**Uniaxial stress of InGaZnO4 (R3m) as a function of strain along [1-100] under uniaxial stress**

The aim was to find the strain along [1-100] under uniaxial stress at which the uniaxial stress of InGaZnO4 (R3m) reached 1.09 GPa, within 0.20 GPa. This was answered with PET-OMat-S calculations in UPET. Runs were possible only at the following settings: -1.5, -0.75, +0.75 and +1.5 %.

The first run, at −0.75 %, gave −1.15 GPa. The result up to this point was too low, and more stretching needs more tensile stress. The search therefore went on with +0.75 %, which gave 1.11 GPa. The result fell within the tolerance, and no further runs were needed. Interpolation between the runs put the exact value of 1.09 GPa at about +0.737 %.